In this example we ask which of 9 single layers has an effective electron mass of 0.94 mₑ, within 0.02 mₑ. The effective electron mass is calculated for one candidate at a time, using SCAN in VASP 6.6.1.

Earlier calculations have already given the band gap of every candidate. These values are collected in the following table.

```
candidate	band gap (eV)
AlGaIn2Te2Se2	1.5
Bi2Sb2Te4SeS	0.8
BN	5.2
GaN	2.6
BiSbTe2S	0.9
BiSbTe2Se	0.8
Sb2Te3	0.8
AlN	3.4
AlGaTl2Te2Se2	1.0
```

For single layers, earlier results suggest a simple rule: where the band gap is larger, the effective electron mass is mostly larger as well. We let this rule guide the search. To begin with, we calculate GaN and find an effective electron mass of 0.24 mₑ. Since the value is too low, the next candidate should have a larger band gap. We take BN (5.2 eV) and find 0.93 mₑ. This crystal therefore meets the target of 0.94 mₑ, and the search is complete. It took two runs.